Using VASP with r2SCAN, I searched for the strain along [001] under uniaxial stress at which the uniaxial stress of Sc3Al2GaN6 (Cm) comes to -4.3 GPa, within 0.4 GPa. Calculations were possible at -1.6, -0.8, +0.8 and +1.6 %, and at no other settings.

The first calculation, at -0.8 %, gives -2.1 GPa. The value so far is too high. Since more stretching needs more tensile stress, the next run goes to -1.6 %, which gives -4.1 GPa. Good enough. The search ends here, after two runs in total.